The task is to find, among 9 crystals that contain indium, a crystal whose mean nearest-neighbour distance is 2.54 Å within 0.01 Å. Calculations with PBEsol in VASP treat one candidate after another.

Each candidate's mean atomic mass is already available, as listed here.

| candidate | structure | mean atomic mass (u) |
|---|---|---|
| AlIn5SbAs3P2 | Cm | 84 |
| AlIn3As3N | P3m1 | 76 |
| In4PN3 | P3m1 | 67 |
| In4GeSb2Te | I-42m | 113 |
| Sc4AlIn3N8 | Cm | 41 |
| Y2Sc2InN5 | I4/mmm | 45 |
| In3AsN2 | Imm2 | 75 |
| Ga4InAs2P3 | R3m | 64 |
| Ga3In2SbAs4 | I-4m2 | 86 |

Earlier results for crystals that contain indium show that those with a higher mean atomic mass mostly have a larger mean nearest-neighbour distance. This guides the choice among the candidates.

First comes AlIn3As3N, whose mean nearest-neighbour distance is 2.36 Å. The result is below the target. We turn to Ga3In2SbAs4, whose mean atomic mass is higher at 86 u, and obtain 2.54 Å. This crystal is therefore the one sought, and the search ends after two runs.